Using r2SCAN in VASP, we determine the biaxial strain in the (111) plane at which Nb3Si (Pm-3n) attains a volume per atom of 16.422 Å³, to within 0.040 Å³. We compute this quantity only at -2.4, -1.2, 0, +1.2 and +2.4 %.

We start at 0 % and obtain 16.534 Å³. With the current value too high, we turn to -2.4 %, because stretching a crystal usually gives it more volume. This run yields 16.136 Å³. From a linear estimate, the target lies at about -0.7 %. The nearest setting we can use is -1.2 %, and it yields 16.334 Å³. The results for -1.2 % and 0 % enclose the target of 16.422 Å³, but the available settings do not allow a closer approach. The nearest result comes from -1.2 % and equals 16.334 Å³. Linear interpolation gives an estimate of about -0.7 % for the target.